Using r2SCAN in VASP 6.6.1, we look for the strain along [010] under uniaxial stress that brings the mean nearest-neighbour distance of TiAl6W (C2/m) to 2.706 Å, within 0.002 Å. Now, runs can be done at -1.5, 0, +1.5 and +3 %, but not at any other setting.

First we try 0 %. That gives 2.680 Å. What we have so far is too low. Physics helps here: stretching a crystal usually moves its atoms apart. Following that, the next setting is +1.5 %, and it gives 2.693 Å.

A straight line through the last two runs reaches the target at about +3.0 %. The nearest setting we can use is +3 %, and it gives 2.706 Å. That is close enough, and with three runs made the search is finished.